Looking among sheets that contain selenium for one with the wanted minimum direct gap

Which of these 11 sheets that contain selenium has a minimum direct gap of 0.63 eV, within 0.04 eV? To find out, I calculate the minimum direct gap for one candidate at a time with rev-vdW-DF2 in VASP.

We already have the mean nearest-neighbour distance of each candidate from earlier calculations. I have listed them here:

```
candidate,form,mean nearest-neighbour distance (Å)
PdSeO3,2 layers,1.8048
W3Se2S4,2 layers,2.4426
Bi2Te2Se,"parallel, Te over Bi",3.0357
Ge2Sb2Se5,single layer,2.8073
AlSe,5 layers,2.4737
PbSe,"turned 180°, Pb over Pb",2.8236
Ge2BiSbSe5,"parallel, Se over Sb",2.8239
InSe,single layer,2.6689
WTeSe,"turned 180°, Te over Se",2.6148
W2MoSe2S4,2 layers,2.4380
HfSe2,single layer,2.6741
```

The choice was guided by earlier results for sheets that contain selenium, where those with a larger mean nearest-neighbour distance mostly had a smaller minimum direct gap.

The first candidate was W2MoSe2S4, with a minimum direct gap of 1.63 eV.

Too high, so the search moved to a larger mean nearest-neighbour distance. The next candidate, Ge2BiSbSe5 with 2.8239 Å, gave 0.41 eV.

The linear estimate from the last two results is a mean nearest-neighbour distance of about 2.7543 Å. The remaining candidate nearest to that is Ge2Sb2Se5, at 2.8073 Å, and it gave 0.72 eV.

The value is too high, so the next choice was PbSe, whose mean nearest-neighbour distance is larger at 2.8236 Å. It came out at 0.61 eV.

That matches the target of 0.63 eV within the tolerance, so this is the crystal I was looking for. It took four runs to find it.